## Finding the biaxial strain in the (0001) plane at which TiV2RuO6 (R3) reaches a target volume per atom

For TiV2RuO6 (R3), the biaxial strain in the (0001) plane is sought at which the volume per atom equals 9.88 Å³ to within 0.01 Å³. The runs use PBEsol in VASP 6.6.1. Calculations can be done at -0.5, 0, +0.5 and +1 % and at no other setting.

Starting at 0 %, the result is 9.92 Å³. It is known that stretching a crystal usually gives it more volume. With the current value too high, the search continues at -0.5 %, which yields 9.88 Å³. This agrees with 9.88 Å³ to within the tolerance, and the search is complete.